**A hunt through crystals that contain germanium for a given Young's modulus**

The search covers 10 crystals that contain germanium. The goal is a Young's modulus of 274.5 GPa, within 10.0 GPa. One by one, candidates get a MACE-MPA-0+D3(BJ) calculation in MACE 0.3.16. The volume per atom of every candidate is already known from earlier calculations. Here they are.

```
candidate,volume per atom (Å³)
Na2GeS3 (Cmc2_1),24.41
HfGeSn2O8 (P2/m),11.71
Zn4Si3GeSb8 (P-4),27.52
Si2GePbO8 (C2),14.94
GeO2 (Fd-3m),21.23
Si3Ge2SnN8 (Pm),11.92
CdCu2GeTe4 (I-4),28.47
HfSi2GeO8 (P-1),9.29
Ca2SiGeN4 (I-4),12.48
ZrSi4GeO12 (C2),13.57
```

The choice follows a trend seen in earlier results for crystals that contain germanium. In these crystals, the Young's modulus mostly falls as the volume per atom rises. A larger volume per atom usually means a lower Young's modulus.

First up is Na2GeS3, with a Young's modulus of 30.9 GPa. Too low. HfSi2GeO8 has a smaller volume per atom, namely 9.29 Å³, so it comes next. It gives 373.9 GPa. A straight line through the last two results puts the target at a volume per atom of about 13.67 Å³. Of the crystals left, ZrSi4GeO12 comes closest, at 13.57 Å³. It gives 52.6 GPa. Draw a straight line through the last two points. It reaches the target at a volume per atom of roughly 10.61 Å³. HfGeSn2O8, at 11.71 Å³, is the closest match left. It gives 249.0 GPa. The search ends here without a match. Going by the results so far and the rule behind the search, the wanted crystal should have a volume per atom between 9.29 Å³ and 11.71 Å³. None of the untried candidates falls in that range. The closest result came from HfGeSn2O8, at 249.0 GPa.